### Finding the biaxial strain in the (0001) plane at which LaYO3 (P3m1) reaches a target density

Target: a density of 6.471 g/cm³ ± 0.010 g/cm³ for LaYO3 (P3m1). Runs with PBEsol in GPAW vary the biaxial strain in the (0001) plane until the target is met. Runs are possible only at -3.6, -2.4, -1.2 and 0 %.

A run at 0 % opens the search with 6.263 g/cm³. Because stretching a crystal usually lowers its density, a value that is too low calls for a step toward -1.2 %. That run yields 6.324 g/cm³. A straight line through the last two results puts the target at roughly -4.1 %. At -3.6 %, the nearest setting available, the value is 6.464 g/cm³. The result is close enough to the target of 6.471 g/cm³. The search stops here.